# Going through crystals of space group P-6m2 for one with the wanted formation energy

Goal: find which of 9 crystals of space group P-6m2 has a formation energy of -2.116 eV/atom, within 0.100 eV/atom. We calculate the formation energy one candidate at a time with PBEsol in VASP. Known mean atomic mass values for the candidates:

| candidate | mean atomic mass (u) |
|---|---|
| Sc2PdSnO6 | 41 |
| CsRbZn2Br6 | 83 |
| K2ZnCdBi2 | 112 |
| InNi9Sn2 | 73 |
| Zr4AlCd | 84 |
| Pd4SiGe | 88 |
| RbCaCO3F | 29 |
| BaNi4Si2Pb | 79 |
| In3Co4Au | 97 |

Among crystals of space group P-6m2, a higher mean atomic mass mostly goes with a higher formation energy in earlier results. We use that to guide the choice. Starting with InNi9Sn2: 0.316 eV/atom. The last result is above the target, so the search moves to a lower mean atomic mass. RbCaCO3F, with 29 u, gives -2.486 eV/atom. A straight line through the last two results puts the target at a mean atomic mass of about 35 u. Of those left, Sc2PdSnO6 (41 u) is closest, and it gives -2.174 eV/atom. So this crystal is the one the search was after. Done after three runs.